Tuning the energy above the undeformed crystal of ScAl3 (Cu3Au type) by isotropic strain

The aim is to find the isotropic strain at which ScAl3 (Cu3Au type) has an energy above the undeformed crystal of 37 meV/atom to within 2 meV/atom. Each run is an LDA calculation in the unnamed code. The accessible settings are limited to +0.6, +1.2, +1.8, +2.4 and +3 %.

The first run, at +2.4 %, gives 24 meV/atom.

Because the energy rises as the crystal is deformed further, a value that is too low points to +3 % as the next setting. That run gives 36 meV/atom.

This is within the tolerance, so the search ends after two runs.